# Required biaxial strain in the (100) plane for a given maximum atomic spin moment of Cr2AlAs (P2_1)

I want to know at what biaxial strain in the (100) plane the maximum atomic spin moment of Cr2AlAs (P2_1) comes to 0.142 μB, within 0.070 μB, and I determine this from PBEsol calculations run in VASP. My runs are limited to -3, -1.5, 0, +1.5 and +3 %.

My first setting was 0 %, which gives 1.172 μB. Too high. A single run gives no direction, so I added a run at +1.5 % and got 1.391 μB.

Moving that way took the result further from the target. At -1.5 %, on the other side, I get 0.894 μB. Closer, but still short of the target. Going further, to -3 %, gives 0.167 μB. That meets the target within tolerance. I ended the search after four runs.